**Tuning the mean nearest-neighbour distance of InSb (wurtzite) by biaxial strain in the (11-20) plane**

Calculations (revPBE+D3(BJ), CP2K) are used to find at which biaxial strain in the (11-20) plane the mean nearest-neighbour distance of InSb (wurtzite) equals 2.833 Å, to within 0.001 Å. Calculations can be carried out at -1, -0.5, 0, +0.5 and +1 % and at no other settings.

Run 1, at 0 %: 2.826 Å.

The value so far is too low. Since stretching a crystal usually moves its atoms apart, the next setting was taken on the side this indicates: +0.5 %, which gave 2.829 Å.

By a straight line through the two latest results, the target lies at about +1.17 %. The run at +1 %, nearest to it, gives 2.833 Å.

This falls within the tolerance, so no further settings were tried.